Out of 14 crystals that contain silicon we seek one whose effective electron mass is 2.16 mₑ to within 0.08 mₑ, computing the effective electron mass for one candidate at a time with PBE in SIESTA 5.4.2.

The table below summarises the band gap for each candidate, taken from earlier calculations.

| candidate | structure | band gap (eV) |
|---|---|---|
| SnSiO4 | P-3m1 | 1.42 |
| VCoSi | half-Heusler | 0.57 |
| Si2SnCO8 | Cmmm | 1.48 |
| Ti3Si3N8 | P-6 | 1.88 |
| SiGeSn2O8 | Cmmm | 0.55 |
| ZnCu4HgSi2Se8 | C2 | 0.31 |
| HfSi4GeN8 | R3m | 1.34 |
| MgSiSb2 | Pna2_1 | 0.83 |
| Li2TiSiO5 | P4/nmm | 3.24 |
| Si5GeC6 | P3m1 | 1.68 |
| SiGe3Sn2N8 | Pm | 1.19 |
| Mg4SiGeO8 | F-43m | 3.38 |
| Zr2HfSiO8 | I-4 | 3.99 |
| Zn4SiSnO8 | P2/m | 1.65 |

Among crystals that contain silicon, a larger band gap has mostly gone together with a larger effective electron mass in earlier results. The search uses this as a guide. We start with ZnCu4HgSi2Se8. Its effective electron mass comes out as 0.05 mₑ. The value is too low, so the search turns to a larger band gap: Li2TiSiO5, at 3.24 eV, gives 2.18 mₑ. The result matches the target of 2.16 mₑ within the tolerance, and this crystal is the one sought. The search ends after two runs.